Task: among 10 crystals that contain nitrogen, find one with an elastic constant C44 of 62 GPa, within 4 GPa. The elastic constant C44 is calculated one candidate at a time with SevenNet-l3i5 in SevenNet 0.13.0.

Candidates and their formation energy, from earlier calculations:

```
candidate  structure  formation energy (eV/atom)
Fe4N           Pm-3m                     −0.0594
Ti3C2N        I4/mmm                     −1.2202
WMoN2          P-3m1                     −0.3132
Al3NiN         Pm-3m                     −0.3058
HfTi3TaN5        R3m                     −1.6089
Ge3N4         P6_3/m                     −0.0942
Zr2V2C3N        R-3m                     −0.6916
ZrHfTiN3        I4mm                     −1.7272
Zr3Si3N8          R3                     −1.1114
YSc2N3         P-3m1                     −1.8328
```

The choice rests on earlier results for crystals that contain nitrogen. There, the elastic constant C44 is mostly lower where the formation energy is higher.

1. ZrHfTiN3 comes first, with an elastic constant C44 of 100 GPa.
2. To bring the value down, the next candidate has a higher formation energy: Zr3Si3N8 (−1.1114 eV/atom). It returns 62 GPa.

That matches 62 GPa within the tolerance, so this is the crystal.